### Setting the pressure to reach a chosen maximum atomic spin moment in MnTe (NiAs type)

This section looks at the maximum atomic spin moment of MnTe (NiAs type). We look for the pressure where it equals 4.10 μB, within 0.01 μB. All runs use LDA in CP2K 2026.2. The relaxation of the structures was done beforehand, with PBEsol. Only the following settings are possible for the runs: 0, 1, 2 and 3 GPa.

At 0 GPa, the first run gives 4.17 μB. The search started at one end of the range, and the result was too high. That leaves only the settings on one side. I chose 1 GPa for the next run. The result was 4.10 μB. This meets the target. The setting is 1 GPa, and the value is 4.10 μB. The search took two runs.